**Search among crystals of three elements for a crystal with a prescribed minimum direct gap**

Calculations with GPAW at the PBE+D3(BJ) level were carried out candidate by candidate to find which of 12 crystals of three elements has a minimum direct gap of 1.36 eV within 0.09 eV.

The formation energy of each candidate is known from earlier calculations and is listed in the following table.

```
candidate         formation energy (eV/atom)
CaPb3I8 (P-3m1)                       −1.202
SnSb2O6 (R3)                          −1.270
ScSbI6 (R3)                           −1.151
Ga2SeS (C2/m)                         −0.645
TiCdCl6 (C2)                          −1.469
HfSn3S8 (C2/m)                        −0.810
CdSnO2 (P4/nmm)                       −1.036
InBiSe3 (R3m)                         −0.448
CdSnO2 (Pmm2)                         −1.018
Bi2SeS2 (Pm)                          −0.443
Ta2Mo2O11 (R-3m)                      −2.366
AgAuI2 (P3m1)                         −0.233
```

For crystals of three elements, earlier results indicate that the minimum direct gap is mostly smaller where the formation energy is higher. We use this to guide the choice.

Calculated first, CdSnO2 (Pmm2) has a minimum direct gap of 0.33 eV.

Being too low, this led us to a candidate with a lower formation energy, namely TiCdCl6 (−1.469 eV/atom), for which the calculation gives 1.91 eV.

A linear estimate from the last two results places the target near a formation energy of −1.312 eV/atom. The closest remaining candidate is SnSb2O6, with −1.270 eV/atom. It gives 1.99 eV.

The result for SnSb2O6 runs counter to the rule of thumb and lies further from the target, so the formation energy does not settle the matter by itself. With the result above the target, we turned to CdSnO2 (P4/nmm), whose formation energy of −1.036 eV/atom is higher, and found 1.31 eV.

Since this lies within the tolerance, this crystal is the one that was looked for, and four runs were needed in all.